To find the biaxial strain in the (001) plane that brings the density of CdTe (zinc blende) to 5.95 g/cm³ within 0.01 g/cm³, a series of PBEsol calculations was run in GPAW. Calculations are, however, available only at -1.5, 0, +1.5 and +3 %, so the answer must be drawn from these settings alone.

Starting at 0 %, one obtains 5.89 g/cm³.

Because stretching a crystal usually lowers its density, a value that is too low indicates which side of the range to explore. The next run, at -1.5 %, yields 5.95 g/cm³.

The result lies within the tolerance, so no further runs are needed.